For Ag4SO (P-43m), the question is which share of Ag replaced by Cu yields a volume per atom of 18.392 Å³, within 0.300 Å³. The answer is sought through r2SCAN calculations performed with the unnamed code. The admissible settings are limited to 0, 25, 50, 75 and 100 %.

The first run, at 100 %, gives 15.836 Å³.

An extreme setting was used for the first run, and the resulting value fell short of the target. The remaining settings all lie on one side of it. Of these, 50 % came next and gave 18.400 Å³.

The value is sufficiently close to the target of 18.392 Å³, and the search is complete after two runs.